**Screening crystals that contain indium by Debye temperature**

Which of 11 crystals that contain indium comes to a Debye temperature of 250.94 K, within 10.00 K, is found by calculating the candidates one after another with PET-OMat-S in UPET. Each candidate comes with a known mean atomic mass, as listed here.

| candidate | structure | mean atomic mass (u) |
|---|---|---|
| AlGaIn4N6 | Cm | 53 |
| LiIn2Pt | Heusler | 108 |
| Y2Sc4GaInN8 | Fmm2 | 41 |
| In2Ni2Pd | P3m1 | 91 |
| In2CoCu | Heusler | 88 |
| TiAlInP3 | P3m1 | 47 |
| AlGa2In3P6 | Pm | 58 |
| Ti2InW | P4/mmm | 99 |
| InCuSn | P3m1 | 99 |
| AlIn3P4 | P-43m | 62 |
| YSc3InN5 | R3m | 41 |

Previous results for crystals that contain indium point to a pattern. Those with a higher mean atomic mass tend to have a lower Debye temperature, and this pattern steers the search. Starting with AlGaIn4N6, we find a Debye temperature of 457.29 K. This is too high, so the next candidate should have a higher mean atomic mass: In2Ni2Pd, with 91 u. It gives 244.36 K. The value now falls within the accepted range around the target, so this is the crystal the search was after.